# Mean nearest-neighbour distance of Si (diamond) as a function of biaxial strain in the (001) plane

The aim is to find the biaxial strain in the (001) plane at which Si (diamond) has a mean nearest-neighbour distance of 2.3452 Å to within 0.0010 Å. Each run is a modified Tersoff calculation in LAMMPS. Calculations are available only at -2.25, -1.5, -0.75 and 0 %.

The search begins at 0 %, with a result of 2.3528 Å.
The current value is too high. It is known that stretching a crystal usually moves its atoms apart. Accordingly, -0.75 % comes next and yields 2.3457 Å.
With the result this close to 2.3452 Å, within the tolerance, no further runs are needed. The search took two runs.